One at a time, 10 films that contain gallium are calculated with PBEsol+D3(BJ) in VASP 6.6.1 until one has an ionisation energy of 7.100 eV, within 0.040 eV. All structures had first been relaxed, using PBEsol.

Known values of band gap from earlier calculations:

| candidate | crystal structure | film | band gap (eV) |
|---|---|---|---|
| Al2Ga2In2Sb3As3(10-10) | – | 7 Å, Sb at the surface | 0.148 |
| Ga2O3(100) | C2/m | 17.9 Å | 2.182 |
| AlGaInP3(11-20) | P3m1 | 7.9 Å | 1.268 |
| GaBSb2(11-20) | R3m | 8.0 Å | 0.269 |
| GaAs(110) | zinc blende | 4.0 Å | 1.489 |
| AlGa3In2As6(10-10) | P31m | 6.1 Å | 0.760 |
| AlGaAsN(11-20) | P3m1 | 10.6 Å | 0.298 |
| GaAlAs2(010) | Pmc2_1 | 13.8 Å | 1.175 |
| GaInBiAs(11-20) | R3m | 11.0 Å | 0.315 |
| AlGaInAs3(10-10) | – | 7 Å, As at the surface | 0.878 |

Among films that contain gallium, a larger band gap mostly goes with a higher ionisation energy, according to earlier results. The search uses this.

The first candidate is GaAs(110), with an ionisation energy of 5.233 eV. The value is too low, so Ga2O3(100) is tried next for its larger band gap of 2.182 eV. It gives 7.072 eV. The search therefore ends here with the crystal sought.